Search for a target ionisation energy among films with (010) faces

A crystal with an ionisation energy of 7.2 eV within 0.1 eV is sought among 11 films with (010) faces. The calculations, performed one candidate at a time, employ PBEsol in the unnamed code.

The following table gives the band gap of the candidates, taken from previous calculations.

| candidate | crystal structure | film | band gap (eV) |
|---|---|---|---|
| GaIn3As4(010) | Cm | 8.5 Å | 0.923 |
| ZnCd3HgTe5(010) | Cm | 4.5 Å | 1.855 |
| TaGaO4(010) | P2/c | 11.2 Å | 3.177 |
| Pb3Se2S(010) | Immm | 6.0 Å | 1.226 |
| GeSn4Te2S3(010) | R3m | 4.2 Å | 1.121 |
| Ag2SiTe3(010) | Cmc2_1 | 11.4 Å | 0.622 |
| Y2ScInN4(010) | C2/m | 5.0 Å | 0.147 |
| SrSnS3(010) | Pnma | 3.9 Å | 2.558 |
| ZnCd2Hg2S5(010) | Cm | 4.1 Å | 1.759 |
| AlIn4Sb2P3(010) | Cm | 4.3 Å | 1.473 |
| Ge2SnC3(010) | Imm2 | 20.0 Å, H-capped | 1.449 |

The choice of the next candidate is informed by earlier results for films with (010) faces, in which the ionisation energy tends to be higher where the band gap is larger.

Calculation of the ionisation energy of ZnCd2Hg2S5(010), the first candidate, gives 5.8 eV.

The result being too low, the search proceeds to SrSnS3(010), whose band gap of 2.558 eV is larger. It returns 6.5 eV.

This result is too low, so a crystal with a larger band gap is chosen next: TaGaO4(010), with a band gap of 3.177 eV. It gives 7.6 eV.

Based on the results obtained so far and the rule guiding the search, the desired crystal would be expected to have a band gap between 2.558 eV and 3.177 eV. None of the remaining candidates falls within this interval, so the search concludes without a match after three runs. The closest result was that of TaGaO4(010), at 7.6 eV.